Which of 11 crystals that contain oxygen has a band gap of 3.225 eV, within 0.200 eV? The band gap is calculated for one candidate at a time, with SCAN in GPAW. The structures used here were obtained beforehand by relaxation with PBEsol.

The mean atomic mass of each candidate is already known and is listed below.

| candidate | mean atomic mass (u) |
|---|---|
| HfTiO4 (Cmmm) | 48.4 |
| Sc2InBiO6 (Cm) | 51.0 |
| Si3GeO8 (P-4) | 23.7 |
| K3GaO3 (C2/m) | 33.6 |
| SrCaC2O6 (R-3) | 24.8 |
| YAlO3 (R-3c) | 32.8 |
| Sr2CuO3 (Immm) | 47.8 |
| Sc2GaInO6 (Cm) | 37.0 |
| Zr3Ti2O10 (C2/m) | 35.3 |
| ZnO (wurtzite) | 40.7 |
| GaCuTeO (P3m1) | 69.2 |

The choice was guided by earlier results for crystals that contain oxygen, in which the band gap is mostly smaller where the mean atomic mass is higher.

For the first candidate, Zr3Ti2O10, a value of 2.799 eV is found. A crystal with a lower mean atomic mass is required, as the last value is too low. YAlO3, whose mean atomic mass is 32.8 u, yields 5.712 eV. With the result too high, K3GaO3 is taken next, as its mean atomic mass of 33.6 u is higher. It gives 3.294 eV. The target of 3.225 eV is matched within the tolerance by this crystal, and the search was closed after three runs.